Which of the films with (110) faces that contain oxygen has the wanted ionisation energy

We searched 11 films with (110) faces that contain oxygen for one with an ionisation energy of 7.345 eV, within 0.200 eV, computing the ionisation energy of each candidate in turn with r2SCAN+D3(BJ)-ATM in the unnamed plane-wave code.

Earlier calculations give the mean nearest-neighbour distance of each candidate, listed below.

| candidate | crystal structure | film | mean nearest-neighbour distance (Å) |
|---|---|---|---|
| Mg3Zn2O5(110) | I4/mmm | 4.2 Å | 2.10 |
| IrO2(110) | Pa-3 | 3.4 Å | 1.89 |
| Bi2SeO6(110) | Ccce | 8.0 Å | 1.88 |
| K2O(110) | antifluorite | 6.7 Å | 2.67 |
| HfSiO4(110) | I4_1/amd | 11.6 Å | 1.71 |
| BSbO4(110) | I4_1/amd | 6.7 Å | 1.59 |
| ThSiO4(110) | I4_1/amd | 12.6 Å | 1.75 |
| SnO2(110) | Pbcn | 11.0 Å | 2.01 |
| ZrO2(110) | P2_1/c | 3.6 Å | 1.98 |
| Ca2Ge3O8(110) | C2/m | 10.3 Å | 1.88 |
| MoO2(110) | fluorite | 8.7 Å | 2.06 |

In earlier results for films with (110) faces that contain oxygen, the ionisation energy was mostly lower where the mean nearest-neighbour distance was larger. The search uses this as a guide.

Starting with BSbO4(110), we obtain 8.446 eV.

This is too high, so we turned to a crystal with a larger mean nearest-neighbour distance: HfSiO4(110), whose mean nearest-neighbour distance is 1.71 Å, gives 8.235 eV.

A straight line through the last two results puts the target at a mean nearest-neighbour distance of about 2.22 Å. Of the remaining candidates, Mg3Zn2O5(110) (2.10 Å) comes nearest, and it gives 5.144 eV.

Too low, so a smaller mean nearest-neighbour distance was needed next. ThSiO4(110), with a mean nearest-neighbour distance of 1.75 Å, yields 7.289 eV.

The result falls within the tolerance, so this is the crystal the search was looking for.